# Which of the crystals of space group I-4 has the required mean nearest-neighbour distance?

Here we search 10 crystals of space group I-4 for a mean nearest-neighbour distance of 2.550 Å, allowing 0.030 Å either way. Every calculation is a PET-MAD-S 1.6 run in UPET 0.3.1, made for one candidate before moving on. We start from the following table, which gives the known mean atomic mass of each candidate.

| candidate | mean atomic mass (u) |
|---|---|
| Hg5Te4Se | 159.2 |
| LiAl2AgTe4 | 84.9 |
| Si5PbN8 | 32.8 |
| CdGePbS4 | 74.4 |
| Cd2SnPbP4 | 84.3 |
| BaCdW2O8 | 62.1 |
| LiAl2AgSe4 | 60.6 |
| GaIn4As5 | 90.4 |
| LiAl2AgS4 | 37.1 |
| ZnAg2GeS4 | 60.2 |

We are guided by earlier results for crystals of space group I-4: within this group, a higher mean atomic mass mostly goes with a larger mean nearest-neighbour distance.

Take ZnAg2GeS4 first. Its calculated mean nearest-neighbour distance is 2.329 Å. Since the value is too low, we choose Cd2SnPbP4, with a higher mean atomic mass of 84.3 u, and obtain 2.551 Å. This crystal is therefore the one we wanted, found after two runs.